## Searching lithium-doped crystals for a wanted substitution energy

Here we have 11 lithium-doped crystals, and we want the one whose substitution energy is 1.354 eV, give or take 0.200 eV. The substitution energy of each candidate gets calculated with r2SCAN+rVV10 in the unnamed plane-wave code, one after the other. From earlier calculations we already know the change in volume per atom of each candidate:

\begin{tabular}{lrrr}
\hline
candidate & crystal structure & defect & change in volume (\%) \\
\hline
WSi2 & I4/mmm & Li-doped, cell of 27 atoms & 0.10 \\
InGaZnO4 & R3m & Li-doped, cell of 49 atoms & -0.41 \\
Bi2SeO2 & I4/mmm & Li-doped, cell of 25 atoms & -0.36 \\
Mg3Zn2CdO6 & P31m & Li-doped, cell of 36 atoms & -0.98 \\
Mg3ZnO4 & Pm-3m & Li-doped, cell of 64 atoms & -0.67 \\
Mg3Sc2Ru & P4/mmm & Li-doped, cell of 54 atoms & -0.01 \\
SnS2 & P6\_3mc & Li-doped, cell of 24 atoms & -2.85 \\
Pb6Te2Se3S & P3m1 & Li-doped, cell of 36 atoms & -1.96 \\
SiC & P3m1 & Li-doped, cell of 70 atoms & 0.67 \\
Sb2Te3 & R-3m & Li-doped, cell of 35 atoms & -1.87 \\
SrTiO3 & I4/mcm & Li-doped, cell of 40 atoms & 0.87 \\
\hline
\end{tabular}

So for lithium-doped crystals, earlier results say the change in volume per atom and the substitution energy mostly rise together. A larger change in volume per atom tends to mean a higher substitution energy, and we pick on that basis.

Our first calculation is for Li-doped Pb6Te2Se3S, which comes to -0.348 eV. The result lies below the target. The next candidate therefore has a larger change in volume per atom, namely Li-doped Mg3Zn2CdO6 at -0.98 %, and gives 1.196 eV. That matches 1.354 eV, so the search ends here after two runs.